Pressure required for a target lattice parameter c in WMoS4 (P-6m2)

Sought: the pressure that gives WMoS4 (P-6m2) a lattice parameter c of 11.906 Å ± 0.030 Å. Method: MACE-MPA-0+D3(BJ). Program: MACE. Calculations are available only at 0, 2, 4 and 6 GPa.

At 0 GPa, the calculation yields 12.377 Å. It is known that pressure usually shortens the lattice parameters. As the value so far is too high, the search continued with 4 GPa. The result was 11.927 Å. This satisfies the tolerance for the target value 11.906 Å, and the search ends after two runs.